Adjusting share of Tl replaced by K to reach a target mean nearest-neighbour distance in LiTlIBr (R3m)

At which share of Tl replaced by K does the mean nearest-neighbour distance of LiTlIBr (R3m) reach 2.9897 Å, within 0.0040 Å? We answer this with calculations using PBEsol in VASP 6.6.1. Only the following settings can be used in a run: 0, 33.3, 66.7 and 100 %.

We start at 33.3 %. The result is 2.9734 Å. The result is too low, and one point does not give a direction. A second run at 66.7 % gives 2.9802 Å. That was a step in the right direction, though not far enough. At 100 %, further on, the result is 2.9977 Å. Here the search stops without success. The closest result is 2.9977 Å, from 100 %. It is one of two neighbouring settings, 66.7 % and 100 %, whose results lie on either side of the target of 2.9897 Å. Neither is within the tolerance. A straight line between these two results meets the target at about 85 %.

For reference, the runs described so far are given below in the order of calculation.

\begin{tabular}{lr}
\hline
share replaced (\%) & mean nearest-neighbour distance (Å) \\
\hline
33.3 & 2.9734 \\
66.7 & 2.9802 \\
100 & 2.9977 \\
\hline
\end{tabular}